### Search over thickness of a film with (110) faces for a target ionisation energy in AlAs (zinc blende)

For AlAs (zinc blende), the thickness of a film with (110) faces was sought at which the ionisation energy equalled 5.361 eV to within 0.002 eV. All runs used PBEsol in VASP. Runs were possible only at 4, 8, 12 and 16.1 Å.

The search started at 4 Å, which gave 5.660 eV. The initial setting was at one end of the range, and the result was too high. All remaining candidates lay on one side of it. The next run used 8 Å and gave 5.398 eV. Moving further in the same direction, a run at 12 Å yielded 5.360 eV. The result met the target of 5.361 eV within the tolerance, so no further runs were made.